Matching a target minimum direct gap of AgCl (rock salt) through adjustment of the biaxial strain in the (111) plane

For AgCl (rock salt), the biaxial strain in the (111) plane is to be found at which the minimum direct gap equals 2.98 eV within 0.01 eV. To this end, a series of calculations is performed in VASP with PBEsol. Runs were possible at 0, +0.8, +1.6 and +2.4 % only, and the discussion below is confined to these settings.

As a starting point, the calculation at 0 % gives 3.07 eV.

An extreme setting was chosen for the first run, and the result exceeds the target. Consequently the search is confined to one side of the range. The next run, at +0.8 %, returns 3.02 eV.

Linear estimation from the two latest runs suggests a setting of about +1.44 %. The nearest available choice, +1.6 %, is calculated next and yields 2.98 eV.

This lies within the tolerance, and the search therefore ends after three runs.